To identify, among 9 crystals of space group I-42m, a crystal with a lattice thermal conductivity at 300 K of 7 W/(m K) to within 1 W/(m K), PBEsol calculations in the unnamed code are carried out for one candidate after another. The table below gives the mean atomic mass of each candidate, which is known in advance.

```
candidate,mean atomic mass (u)
Zn2AlCuS4,43.69
CdAg2SnTe4,119.66
In4SbAsP2,89.74
Zn2GaCuS4,49.03
Mg2AlAgSe4,62.42
Cu3SbS4,55.08
MgCu2GeTe4,91.80
Cu2AgSbSe4,84.08
AlAgHg2Te4,130.80
```

Earlier results for crystals of space group I-42m show that those with a higher mean atomic mass mostly have a lower lattice thermal conductivity at 300 K, and this guides the choice of candidate. First in line is Cu2AgSbSe4, with a calculated lattice thermal conductivity at 300 K of 2 W/(m K). To raise the result, a candidate with a lower mean atomic mass is needed, and Mg2AlAgSe4 (62.42 u) is calculated next, giving 2 W/(m K). The next candidate, Zn2AlCuS4, has a lower mean atomic mass, namely 43.69 u, since the last result was too low. Its value is 15 W/(m K). A linear estimate places the target at a mean atomic mass of about 55.22 u, and the remaining candidate nearest to it is Cu3SbS4, whose mean atomic mass is 55.08 u. Its result is 7 W/(m K). This is the crystal that was sought, and the search ends after four runs.